This workflow searches 10 films that contain tellurium for an ionisation energy of 5.59 eV, accepting results within 0.03 eV. Each candidate is calculated in turn with LDA in SIESTA. Structural relaxation was carried out separately, using PBEsol, before the properties were calculated.

For reference, the table below lists the band gap of every candidate, taken from earlier calculations.

| candidate | crystal structure | film | band gap (eV) |
|---|---|---|---|
| BeTe(110) | zinc blende | 7.9 Å | 1.86 |
| Ge2TeS(010) | Cm | 8.0 Å | 0.75 |
| YAgTe2(100) | P-42_1m | 13.8 Å | 0.82 |
| ZnTe(10-10) | P6_3mc | 3.7 Å | 2.13 |
| Zn4TeSe2S(11-20) | P3m1 | 4.0 Å | 3.21 |
| Zn3Hg2Te5(100) | I-4m2 | 8.8 Å | 1.23 |
| GeSnTeSe(11-20) | R3m | 4.2 Å | 0.83 |
| Ag2SnTe3(100) | Imm2 | 4.6 Å | 0.66 |
| GaTlTe2(101) | I4/mcm | 7.9 Å | 0.81 |
| MgZn2Te3(100) | – | 11 Å, Te at the surface | 2.08 |

Earlier results for films that contain tellurium show that those with a larger band gap mostly have a higher ionisation energy, and this guides the choice of the next candidate.

We begin with ZnTe(10-10), which gives 5.68 eV. Since the value is too high, BeTe(110) is tried next because of its smaller band gap of 1.86 eV. Its result is 5.57 eV. As this falls within the tolerance, the search ends with this crystal after two runs.